The question addressed here is which of 10 films that contain manganese reaches a net spin moment per atom of 0.67 μB, allowing a deviation of 0.07 μB. Candidates were calculated singly with LDA in CP2K. The crystal structures used here had previously been relaxed with PBEsol.

The density of states near the Fermi level of each candidate is known from earlier calculations and is listed in the table below.

```json
[
  {"candidate": "Mn2Fe3(100)", "crystal structure": "C2/m", "film": "5.7 Å", "DOS within 0.2 eV of the Fermi level (states/eV per atom)": 1.4},
  {"candidate": "MnFe2Ni3(001)", "crystal structure": "P2/m", "film": "6.1 Å", "DOS within 0.2 eV of the Fermi level (states/eV per atom)": 1.1},
  {"candidate": "MnAl2Si(10-10)", "crystal structure": "P6_3/mmc", "film": "10.3 Å", "DOS within 0.2 eV of the Fermi level (states/eV per atom)": 0.9},
  {"candidate": "MgMn2ZnGe2(100)", "crystal structure": "–", "film": "8 Å, Zn at the surface", "DOS within 0.2 eV of the Fermi level (states/eV per atom)": 0.7},
  {"candidate": "MnFeGe2(100)", "crystal structure": "P2_1", "film": "4.6 Å", "DOS within 0.2 eV of the Fermi level (states/eV per atom)": 0.7},
  {"candidate": "MnGaNi2(100)", "crystal structure": "I4/mmm", "film": "5.6 Å", "DOS within 0.2 eV of the Fermi level (states/eV per atom)": 0.7},
  {"candidate": "MnAl2Cu(110)", "crystal structure": "P4/mmm", "film": "5.9 Å", "DOS within 0.2 eV of the Fermi level (states/eV per atom)": 0.5},
  {"candidate": "MnFe2Co(110)", "crystal structure": "P4mm", "film": "3.9 Å", "DOS within 0.2 eV of the Fermi level (states/eV per atom)": 1.1},
  {"candidate": "MnZnSe2(10-10)", "crystal structure": "P-3m1", "film": "9.8 Å", "DOS within 0.2 eV of the Fermi level (states/eV per atom)": 0.2},
  {"candidate": "MnP(100)", "crystal structure": "Pnma", "film": "5.1 Å", "DOS within 0.2 eV of the Fermi level (states/eV per atom)": 0.7}
]
```

In earlier results for films that contain manganese, crystals with a higher density of states near the Fermi level have mostly shown a larger net spin moment per atom. This observation is used to choose among the candidates. The value obtained for MnGaNi2(100), the starting candidate, is 1.08 μB. The value lies above the target. MnAl2Cu(110), whose density of states near the Fermi level is lower at 0.5 states/eV per atom, is therefore calculated next and gives 0.71 μB. Since the value is within the tolerance, this crystal is identified as the one sought, and no further candidates need to be examined.